Calculations with rigid-ion Morse in LAMMPS are used to find out which biaxial strain in the (001) plane brings the strain normal to the plane of SiSn3O8 (C2/m) to 1.051 %, to within 0.100 %. No settings other than -1, -0.5, +0.5 and +1 % can be used in the calculations.

A first run is made at +1 %, and it gives -1.001 %. Because a crystal that is stretched in a plane usually gets thinner across it, and the value at this point is too low, it makes sense to move to +0.5 %. This run gave -0.501 %.

From the last two runs, a straight line would reach the target near -1.05 %. Since the nearest available setting is -1 %, the next run uses it and gives 0.999 %. This meets the target of 1.051 % within the tolerance, and the search ends.

The table below lists all the runs described above, in the order in which they were made.

<table>
<tr><th>strain (%)</th><th>normal strain (%)</th></tr>
<tr><td>1</td><td>-1.001</td></tr>
<tr><td>0.5</td><td>-0.501</td></tr>
<tr><td>-1</td><td>0.999</td></tr>
</table>